The pressure that brings the mean nearest-neighbour distance of ZrPbSeO2 (P4/mmm) to 2.366 Å ± 0.003 Å is sought, using MACE-MPA-0 in MACE 0.3.16. Permitted settings for the runs are 0, 2.5, 5, 7.5 and 10 GPa. Intermediate values are not available.

At 0 GPa, the result is 2.414 Å. Pressure usually brings the atoms closer together. As the value is too high, 5 GPa is the next setting to try. It gives 2.380 Å. A straight-line estimate gives about 7.1 GPa. The nearest setting, 7.5 GPa, yields 2.364 Å. With this result inside the tolerance, the search ends. It took three runs.